Among 11 crystals of space group Pca2_1, one with a formation energy of -1.187 eV/atom within 0.100 eV/atom is sought. The calculations use MACE-MPA-0 in MACE 0.3.16, one candidate at a time.

Earlier calculations already provide volume per atom for all candidates, summarised in this table.

```
candidate,volume per atom (Å³)
CdSnO3,12.9
LiSiNO,10.1
ZrSe2,23.4
PdPtTe4,25.1
TiNbO4,11.9
ZrS2,20.2
ZnSnO3,11.5
PdPtSe4,20.1
HfO2,11.2
ZrO2,11.8
ZnAlNO,11.4
```

In earlier results for crystals of space group Pca2_1, volume per atom and formation energy mostly rise together: a larger volume per atom goes with a higher formation energy. This guides the choice.

The search begins with TiNbO4, which gives -2.898 eV/atom. Since the result is too low, ZrS2 is chosen next for its larger volume per atom of 20.2 Å³, and it gives -1.399 eV/atom. The value lies below the target. A candidate with a larger volume per atom is needed. ZrSe2, at 23.4 Å³, gives -1.169 eV/atom. That matches -1.187 eV/atom closely enough, so the search stops after three runs.